The search concerns which of 9 crystals that contain molybdenum has a maximum zone-centre phonon frequency without LO shift of 638.5 cm⁻¹ to within 20.0 cm⁻¹. Candidates are evaluated one by one using MACE-MPA-0 in MACE. Earlier calculations provide the volume per atom of every candidate, and these values are collected below.

```
candidate          volume per atom (Å³)
Co6WMo (P-6m2)                   11.575
Zr3MoSi4 (Pm)                    16.797
Hf2TiMoSi4 (Pmm2)                16.377
Ti2Mo2CN (Pm)                    12.279
TiMo (CsCl type)                 15.868
TaW2Mo3 (Cmm2)                   16.222
NbCrMo2N4 (P2/m)                  9.857
FeMo3N4 (P2/m)                    9.569
HfTiMo2N2 (Pm)                   12.726
```

Earlier results for crystals that contain molybdenum show that a larger volume per atom mostly goes with a lower maximum zone-centre phonon frequency without LO shift, and this trend is used to guide the choice of candidates.

For HfTiMo2N2, chosen as the starting candidate, the maximum zone-centre phonon frequency without LO shift is found to be 500.1 cm⁻¹.

As the result is too low, FeMo3N4 is calculated next, its volume per atom of 9.569 Å³ being smaller. It yields 632.2 cm⁻¹.

This result is within the tolerance, so this crystal was identified as the one sought.